A search over biaxial strain in its plane for the wanted mean nearest-neighbour distance of WMoTe2S2 (single layer)

The goal is a mean nearest-neighbour distance of 2.534 Å for WMoTe2S2 (single layer), within 0.003 Å. We look for the biaxial strain in its plane that gives it. The runs use rev-vdW-DF2 in CP2K. Nothing between the listed points is computed. The available settings are 0, +1.2, +2.4 and +4.8 %.

Start with 0 %. The value comes out at 2.517 Å.

The value came out too low. What we know is that stretching a crystal usually moves its atoms apart. So +2.4 % is the sensible next step. It gives 2.529 Å.

The trend is right. We just need more of it, so we run at +4.8 %. That gives 2.542 Å.

Look at +2.4 % and +4.8 %, which sit next to each other. The target 2.534 Å falls between their results. But neither one is close enough. Of the two, +2.4 % comes closest, at 2.529 Å. Drawing a line between them, we would hit the target near +3.3 %.